# Target volume per atom of Al2O3 (R-3): scan over biaxial strain in the (0001) plane

We searched for the biaxial strain in the (0001) plane that brought the volume per atom of Al2O3 (R-3) to 8.962 Å³, within 0.030 Å³, using SevenNet-0 calculations in SevenNet 0.13.0. The available settings were -4.5, -3, -1.5 and 0 %, and no runs were made at other values.

The search began with a run at 0 % and a result of 9.172 Å³. The next setting followed from physics: stretching a crystal usually gives it more volume. As the value was too high, we ran -3 %, which gave 8.748 Å³.

Drawing a straight line through the last two results gave about -1.5 % for the target. The run at -1.5 %, the nearest possible setting, gave 8.958 Å³. This was close enough to the target, and we stopped the search at that point.